Our aim is a crystal with a minimum optical phonon frequency of 45.06 cm⁻¹, within 4.00 cm⁻¹, among 14 crystals of space group Cmc2_1. We calculate candidates one after the other with PET-MAD-S 1.6 in UPET. Earlier calculations give the volume per atom for each candidate, as the table lists.

```
candidate  volume per atom (Å³)
K2S3                     27.240
Ga3PN2                   13.840
Ag2SnSeS2                25.610
PdPt2S3                  17.728
Na2Se3                   24.844
In3As2P                  27.488
SrZnF4                   13.665
Ga3AsN2                  14.382
Si2P2O                   18.550
Mg2AsN3                  11.993
Cs2S3                    34.798
Ga3SbN2                  15.626
Rb2S3                    30.569
Si2As2O                  20.357
```

For crystals of space group Cmc2_1, earlier results show that the minimum optical phonon frequency mostly falls as the volume per atom rises, with a larger volume per atom giving a lower minimum optical phonon frequency. This steers the search. Our first calculation, for Cs2S3, yields a minimum optical phonon frequency of 32.40 cm⁻¹. The result is too low, so we move to a crystal with a smaller volume per atom: Rb2S3, with 30.569 Å³. It gives 45.08 cm⁻¹. The result identifies this crystal as the one sought, which completes the search.